The question for this entry: at which share of Ni replaced by Pt does the formation energy of Ni4Si3Ge (Pm) reach -0.610 eV/atom, within 0.008 eV/atom? We answer it with PBE calculations in VASP. Runs are possible only at 0, 25, 50, 75 and 100 %.

Our first setting is 25 %. It gives -0.490 eV/atom. That is too high, and a single run does not tell us which way to go, so we make a second run at 75 %. It gives -0.573 eV/atom. Fitting a straight line to the last two runs gives an estimate of about 97 %. We take 100 %, as close as we can get, and obtain -0.613 eV/atom. This is close enough to the target of -0.610 eV/atom, and the search stops after three runs.